## Matching a required maximum zone-centre phonon frequency without LO shift within crystals that contain titanium

There are 16 crystals that contain titanium to choose from, and the goal is a maximum zone-centre phonon frequency without LO shift of 220.7 cm⁻¹ within 20.0 cm⁻¹. Candidates are calculated in turn with MACE-MPA-0 in MACE 0.3.16.

The table lists the volume per atom for each candidate, as obtained in earlier calculations.

```
candidate            volume per atom (Å³)
HfTiSn2O8 (P-1)                     12.13
ZrTi3Si2Ge2 (Pm)                    16.15
CsTiCuN2 (P-4m2)                    18.39
TiFeCoNi (Pmm2)                     12.34
HfTi2C3 (P-3m1)                     11.03
NaTi2SbC (P4/mmm)                   17.02
HfTi2NbN4 (Pmm2)                    10.50
KLaTi2O6 (Fm-3m)                    12.09
Ti2Ni2SiGe (Pmn2_1)                 13.70
TiWC2 (R-3m)                        10.16
TiMnBiAs (P3m1)                     20.08
Ti7TaC4 (R3m)                       13.34
TiNb3O8 (C2/m)                      11.90
LaTiBi2O6 (P3m1)                    14.80
TiNiGe2 (Pmn2_1)                    14.85
Hf4TiCN4 (R3m)                      11.42
```

In earlier results for crystals that contain titanium, the volume per atom and the maximum zone-centre phonon frequency without LO shift mostly move in opposite directions. A larger volume per atom therefore points to a lower maximum zone-centre phonon frequency without LO shift, and that guides the choice. I started with ZrTi3Si2Ge2 and got a maximum zone-centre phonon frequency without LO shift of 391.1 cm⁻¹. Too high. The next candidate is CsTiCuN2, whose volume per atom is larger at 18.39 Å³, and it gives 466.6 cm⁻¹. CsTiCuN2 broke the rule of thumb and moved the result away from the target, so more than the volume per atom is involved. The search continues. To bring the value down, the next candidate has a larger volume per atom: TiMnBiAs (20.08 Å³). The result is 212.4 cm⁻¹. That matches the target within the tolerance, so the search stops with this crystal.